A wanted band gap for GaInN2 (P3m1) by adjusting the pressure

Calculations with WC in FLEUR are used to find the pressure at which the band gap of GaInN2 (P3m1) equals 0.31 eV within 0.01 eV. The calculations start from structures already relaxed with PBE. The available settings are 0, 2, 4, 6 and 8 GPa. No other setting can be run.

The first run, at 0 GPa, gives 0.17 eV.

Since the first run already used an end setting and fell short, the remaining candidates all lie on one side of it. Of these, 4 GPa was tried next and gave 0.27 eV.

By a straight line through the last two runs, the target lies at about 5.6 GPa. Taking the nearest setting, 6 GPa, the result is 0.31 eV.

Since the result is within the tolerance, the search ends.